### Screening of crystals of space group I-42m that contain phosphorus by volume per atom

The aim is to identify which of 14 crystals of space group I-42m that contain phosphorus has a volume per atom of 30.05 Å³ within 0.80 Å³. Candidates are calculated one after another with PET-OMat-S in UPET.

Before the search, the mean atomic mass of each candidate is already available, as shown in the following table.

| candidate | mean atomic mass (u) |
|---|---|
| In4SbAsP2 | 89.7 |
| Ag3PTe4 | 108.1 |
| AlGa2InP4 | 50.6 |
| BeAl2SiP4 | 26.9 |
| Al2Ga2PN3 | 33.3 |
| Al2Ga2P3N | 37.5 |
| Au3PTe4 | 141.5 |
| Na3PO4 | 20.5 |
| Al2GaPN4 | 26.3 |
| LiAg2PS4 | 47.7 |
| Li3PO4 | 14.5 |
| In4As3P | 89.4 |
| Al4Ga4P3N5 | 34.4 |
| AlGa3P4 | 45.0 |

For crystals of space group I-42m that contain phosphorus, it is known from earlier results that a higher mean atomic mass is mostly accompanied by a larger volume per atom. This trend is used to select the next candidate.

1. The first candidate is Al2GaPN4, for which a volume per atom of 11.29 Å³ is obtained.
2. This result is below the target, so a crystal with a higher mean atomic mass is taken next: Ag3PTe4, whose mean atomic mass is 108.1 u. It gives 31.31 Å³.
3. A linear estimate from the last two results places the target near a mean atomic mass of 103.0 u. The closest remaining candidate is In4SbAsP2, at 89.7 u, which yields 29.60 Å³.

This is within the tolerance around the target of 30.05 Å³, so this crystal is the one sought. The search is ended after three runs.